At which biaxial strain in the (0001) plane does the minimum direct gap of MgZnTe2 (P3m1) reach 2.14 eV, within 0.01 eV? Calculations with HSE06 in VASP 6.6.1 can answer this. Before these calculations, the structures had been relaxed with PBE. Runs were possible at a fixed set of settings only. These were -1, 0, +1 and +2 %.

We start at 0 %. The result is 2.09 eV. That is too low. One run does not show which way to go, so we try -1 %. It gives 2.14 eV. This is close enough to the target of 2.14 eV. The search stops after two runs.